## Finding the strain along [001] under uniaxial stress that gives IrRuSi2 (P4/mmm) a chosen density

We want to find the strain along [001] under uniaxial stress at which IrRuSi2 (P4/mmm) has a density of 11.21 g/cm³, give or take 0.01 g/cm³. To get there we run MACE-MPA-0 calculations in MACE. The settings we can run are -1.5, 0, +1.5 and +3 %, and those are the only ones available to us.

We begin at 0 %, which gives 11.26 g/cm³.

The result is too high. It helps to recall that stretching a crystal usually lowers its density. Following that, we try +1.5 %, which gives 11.22 g/cm³. This is close enough to 11.21 g/cm³, and we can stop after two runs.